**Finding the biaxial strain in the (0001) plane at which NaTaN2 (R-3m) has the desired minimum direct gap**

This search concerns NaTaN2 (R-3m): which biaxial strain in the (0001) plane brings its minimum direct gap to 1.698 eV, within 0.009 eV? Each run is a calculation with PBEsol in Quantum ESPRESSO. Calculations are possible at 0, +1.5, +3 and +4.5 % and at no other settings.

The initial run at +1.5 % gives a value of 1.831 eV. The result exceeds the target. To find which way to go, a further run is made at +3 %, which gives 1.769 eV. Drawing a straight line through the last two results places the target at about +4.7 %. The run is made at +4.5 %, the nearest setting, and gives 1.704 eV. The target is 1.698 eV, and this result falls within the tolerance. The search ends after three runs.